We used VASP 6.6.1 with r2SCAN to work out which thickness of a film with (0001) faces gave In2O3 (R-3c) a mean nearest-neighbour distance of 2.0309 Å, allowing 0.0030 Å either way. Only the settings 4.9, 7.4, 9.8 and 12.3 Å are admissible for the calculations.

We opened with a run at 12.3 Å. It returned 2.0901 Å. That first run, at the outermost setting, gave a value that was too high. Nothing lay past it, so we went the other way to 7.4 Å, and the result was 2.0669 Å. Since the last step had not gone far enough, we went on past it to 4.9 Å. That gave 2.0306 Å. This result was close enough to the target of 2.0309 Å, and the search ended after three runs.

The table below lists every run described above, in the order they were made.

```
thickness (Å)	mean nearest-neighbour distance (Å)
12.3	2.0901
7.4	2.0669
4.9	2.0306
```